**Searching elemental crystals for a wanted elastic constant C11**

Goal: an elastic constant C11 of 171 GPa, within 8 GPa. Candidates: 11 elemental crystals. Method: PBE in Quantum ESPRESSO, one candidate per run.

Earlier calculations give the volume per atom of each candidate:

\begin{tabular}{lrr}
\hline
candidate & structure & volume per atom (Å³) \\
\hline
In & Pm-3m & 28.99 \\
Re & fcc & 14.99 \\
Ge & diamond & 23.85 \\
Mn & bcc & 10.96 \\
Sn & Pm-3m & 29.38 \\
Y & fcc & 32.43 \\
Sc & fcc & 24.63 \\
Sc & bcc & 24.86 \\
Si & diamond & 20.43 \\
Al & hcp & 16.65 \\
Ti & hcp & 17.38 \\
\hline
\end{tabular}

Among elemental crystals, earlier results link volume per atom and elastic constant C11: those with a larger volume per atom mostly have a lower elastic constant C11. This helps us pick. For Sc (fcc), the first candidate, the elastic constant C11 is 70 GPa. Below the target. Next candidate: Si, with a smaller volume per atom of 20.43 Å³. Result: 153 GPa. From a straight line through the two most recent points, a volume per atom of about 19.52 Å³ is expected to meet the target. Among those left, Ti (17.38 Å³) is nearest, and its result is 173 GPa. This is the crystal we wanted. It took three runs.